Search over share of I replaced by Br for the target formation energy of BiI (C2/m)

At which share of I replaced by Br does the formation energy of BiI (C2/m) reach -0.6537 eV/atom, within 0.0070 eV/atom? We answer this with MACE-MPA-0+D3(BJ) calculations in MACE. The search is limited to the settings 0, 25, 50, 75 and 100 %.

The search begins at 75 %, with a result of -0.6413 eV/atom.
This is too high, and one run does not show which way to move, so the second run goes to 100 %. It gives -0.6751 eV/atom.
Between 75 % and 100 % there is no further setting, and the target of -0.6537 eV/atom sits between their results. Neither is within the tolerance. The search reports 75 % as the closest, at -0.6413 eV/atom, and estimates by a straight line that the target lies near 84 %.